Among 12 crystals of space group Cm, the search is for a crystal with a mean nearest-neighbour distance of 3.09 Å, allowing 0.04 Å. Each candidate's mean nearest-neighbour distance is computed in turn with rev-vdW-DF2 in VASP 6.6.1. Each candidate's mean atomic mass is known from the outset and appears in the table below.

| candidate | mean atomic mass (u) |
|---|---|
| Bi5SbTe9 | 154 |
| Bi2Sb2Te5S | 133 |
| Pt8Te3Se5 | 146 |
| Bi3SbS8 | 84 |
| YAl3B2N6 | 23 |
| Mn2P2Se3S3 | 50 |
| Nb2W2Te7S | 123 |
| Mg2GePbO4 | 49 |
| Ga3In5S8 | 65 |
| GaIn7Se8 | 94 |
| MnBeAsCl | 44 |
| ZrHf2TeSe4S | 103 |

Previous results for crystals of space group Cm reveal that the mean atomic mass and the mean nearest-neighbour distance tend to rise together, those with a higher mean atomic mass mostly having a larger mean nearest-neighbour distance. This helps to narrow the search.

1. For GaIn7Se8, the first crystal examined, the result is 2.64 Å.
2. Since the value is too low, the next candidate should have a higher mean atomic mass. Pt8Te3Se5, with 146 u, gives 2.50 Å.
3. The outcome for Pt8Te3Se5 runs against the rule of thumb and takes the value away from the target. Other factors besides the mean atomic mass must play a part, and the search continues. Since the value is too low, the next candidate should have a higher mean atomic mass. Bi5SbTe9, with 154 u, gives 3.10 Å.

With this value close to 3.09 Å, the search has found its crystal after three runs.